One at a time, 13 crystals that contain palladium are calculated with r2SCAN in VASP until one shows a mean nearest-neighbour distance of 2.89 Å, within 0.02 Å. Each candidate's mean atomic mass is known beforehand and appears in the table below.

| candidate | structure | mean atomic mass (u) |
|---|---|---|
| CaPd2As2 | P4/mmm | 80.6 |
| Au3Pd | I4/mmm | 174.3 |
| RbKPd3Te4 | Fdd2 | 106.0 |
| CuPdSn8 | C222 | 112.0 |
| Ni3PdB2 | Pm | 50.7 |
| TiPd | P4/nmm | 77.1 |
| CePdSn | half-Heusler | 121.8 |
| HfPdGe | P4/nmm | 119.2 |
| Ni2PdPtSi4 | Pm | 66.4 |
| FeNi2Pd | P4/mmm | 69.9 |
| Ag2PdSn | P3m1 | 110.2 |
| PdTe | NiAs type | 117.0 |
| NiPdGe | Amm2 | 79.2 |

For crystals that contain palladium, earlier results indicate that the mean nearest-neighbour distance is mostly larger where the mean atomic mass is higher. The search uses this as a guide. For FeNi2Pd, the first candidate, the result is 2.57 Å. Next, because the value is too low, comes Ag2PdSn, whose mean atomic mass of 110.2 u is higher. Its result is 2.78 Å. By a linear estimate from the last two results, the target corresponds to a mean atomic mass of about 131.3 u. The closest remaining candidate, CePdSn at 121.8 u, gives 2.90 Å. The crystal thus meets the target within the tolerance, and the search ended.